Identifying a crystal with a target c-axis Drude plasma energy among crystals of two elements

We sought, among 8 crystals of two elements, a crystal with a c-axis Drude plasma energy of 7.0 eV to within 0.1 eV. Candidates were calculated one after another with PBEsol using VASP.

The Fermi velocity of each candidate, known from earlier calculations, is listed in the following table.

| candidate | structure | mean Fermi velocity (×10⁵ m/s) |
|---|---|---|
| Al3Ni | I4/mmm | 6.821 |
| Ni2Rh | CdI2 type | 2.754 |
| Cu3Ge | I4/mmm | 8.482 |
| Cu3Sn | I4/mmm | 9.848 |
| AlNi3 | P-6m2 | 2.217 |
| Cu3Si | I4/mmm | 8.928 |
| CdAu | NiAs type | 11.257 |
| TaAu3 | P4/mmm | 6.727 |

Earlier results for crystals of two elements show that those with a higher Fermi velocity mostly have a higher c-axis Drude plasma energy. This trend was used to guide the choice among the candidates.

The search started with Cu3Ge, whose c-axis Drude plasma energy comes out as 6.3 eV. With the value below the target, the search moved to CdAu, a crystal with a higher Fermi velocity (11.257 ×10⁵ m/s), which gives 7.1 eV. The result lies within the tolerance, and this crystal is therefore the one sought.